The aim was to identify the pressure at which Sc6InN7 (Immm) has a change in volume per atom of -3.7 %, within 0.2 %. To this end, LDA calculations were carried out with VASP. Only the settings 3, 6, 9 and 12 GPa could be sampled in the calculations.

The search was started at 12 GPa, where -4.8 % was found. The first run was performed at an end of the range of settings and fell short of the target. The remaining candidates therefore lay on one side only, and the calculation was repeated with 9 GPa, giving -3.7 %. The target is thus reached at 9 GPa, with -3.7 %, after two runs in total.